### Adjusting the volume per atom of Mg2ZnCdO4 (P4/mmm) by varying the biaxial strain in the (100) plane

We wish to determine the biaxial strain in the (100) plane that brings the volume per atom of Mg2ZnCdO4 (P4/mmm) to 10.51 Å³, to within 0.01 Å³. The calculations are made in GPAW with WC. In the present case, a calculation can be run at -1.5, -1, -0.5 and 0 % only.

We begin at −0.5 % and obtain 10.57 Å³. Our result is too high, and we use what is known to decide the next step. As stretching a crystal usually gives it more volume, the appropriate setting is −1.5 %. With it we obtain 10.46 Å³.

A linear estimate from the last two runs places the target near −1.05 %. The closest setting we can use is −1 %, and there the result is 10.51 Å³. Since this value is close enough to the target of 10.51 Å³, the search is complete. It took three runs.